**Identifying one of the antimony-doped crystals with a specified change in volume per atom**

Of 10 antimony-doped crystals, the one whose change in volume per atom equals 2.2 % to within 0.2 % is to be identified. Calculations are done singly, with PBEsol using VASP. The table below lists the distance to the site's neighbours of the candidates, taken from previous calculations.

| candidate | crystal structure | defect | mean distance to neighbours (Å) |
|---|---|---|---|
| NaPN2 | I-42d | Sb-doped, cell of 32 atoms | 1.96 |
| Cr2NiO4 | spinel | Sb-doped, cell of 28 atoms | 2.10 |
| MgSnAs2 | I-42d | Sb-doped, cell of 32 atoms | 2.74 |
| Zn4GeSnO8 | F-43m | Sb-doped, cell of 28 atoms | 2.23 |
| MgCu2SiS4 | Pmn2_1 | Sb-doped, cell of 32 atoms | 2.51 |
| MgZn4Te5 | R3m | Sb-doped, cell of 30 atoms | 2.58 |
| NiCuAgSn | F-43m | Sb-doped, cell of 32 atoms | 2.66 |
| Zn2TeSe | R3m | Sb-doped, cell of 28 atoms | 2.57 |
| Si3Ge3N8 | C2 | Sb-doped, cell of 28 atoms | 2.09 |
| CaPbF4 | R-3m | Sb-doped, −1% biaxial strain in the (0001) plane, cell of 24 atoms | 2.50 |

In earlier work on antimony-doped crystals, crystals with a larger distance to the site's neighbours have mostly shown a smaller change in volume per atom. The next candidate is chosen with this in mind.

For Sb-doped Si3Ge3N8, the first candidate, the calculation gave 3.6 %. The value lies above the target. The next calculation was for Sb-doped Zn4GeSnO8, which has a larger distance to the site's neighbours (2.23 Å), and the result was 6.3 %. Against expectation, Sb-doped Zn4GeSnO8 gave a result further from the target. The distance to the site's neighbours does not account for everything, and the search goes on. As the value is too high, the search moved to a larger distance to the site's neighbours, choosing Sb-doped MgSnAs2 (2.74 Å). The calculation gave 2.2 %. With a result of 2.2 %, Sb-doped MgSnAs2 lies within the tolerance. In total, three runs were needed.